For TaP (I4_1md), the aim is a volume per atom of 15.886 Å³ within 0.080 Å³. The share of P replaced by As is varied, and each setting is calculated with PET-OMAD-S in UPET. The available settings for this search are 0, 25, 50, 75 and 100 %, so the answer has to be taken from these alone.

At 100 %, the starting point, the result is 17.078 Å³. The starting setting was at one end of the range, and the value it produced is too high. This leaves only settings on one side to try. We therefore continue with 50 %, which yields 16.272 Å³. Based on a linear estimate through the last two runs, the target should lie at about 26 %. At 25 %, the nearest available setting, the result is 15.863 Å³. The result is close enough to the target of 15.886 Å³, and the search stops after three runs.